## Finding the right elastic constant C11 among crystals of two elements

We look for an elastic constant C11 of 45 GPa, within 10 GPa, among 10 crystals of two elements. The elastic constant C11 is calculated with RPBE in VASP, one candidate at a time. Here is the mean nearest-neighbour distance of each candidate, as found in earlier calculations.

| candidate | structure | mean nearest-neighbour distance (Å) |
|---|---|---|
| AlCo | CsCl type | 2.4875 |
| LiGa2 | fluorite | 2.6346 |
| ZnAu | CsCl type | 2.7906 |
| SnC | zinc blende | 2.2184 |
| MnZn | CsCl type | 2.6394 |
| HfN | rock salt | 2.2801 |
| PbTe | rock salt | 3.3208 |
| CrN | rock salt | 2.0989 |
| TaGe | zinc blende | 2.5564 |
| GaP | zinc blende | 2.4036 |

To choose, we use what earlier results show for crystals of two elements. Those with a larger mean nearest-neighbour distance mostly have a lower elastic constant C11.

We start with TaGe. The result is 94 GPa. The result is too high. We move to a larger mean nearest-neighbour distance and take LiGa2 (2.6346 Å). It gives 36 GPa. It meets the target within the tolerance. We have found our crystal.